To find the biaxial strain in the (001) plane that brings the density of Li6BrClO2 (P4/mmm) to 2.544 g/cm³ (within 0.007 g/cm³), I ran a series of PBEsol calculations with SIESTA. For this one, runs can be done at -2, -1, 0, +1 and +2 % and nowhere in between.

I started at 0 %, which gives 2.619 g/cm³. The value so far is too high. Since stretching a crystal usually lowers its density, the next setting to try is +1 %, and that gives 2.582 g/cm³. From the last two results, a straight line hits the target at roughly +2.0 %. The nearest setting, +2 %, gives 2.546 g/cm³. The result is within the tolerance around the target, which ends the search after three runs.

Here is the full list of runs, in the order I ran them:

| strain (%) | density (g/cm³) |
|---|---|
| 0 | 2.619 |
| 1 | 2.582 |
| 2 | 2.546 |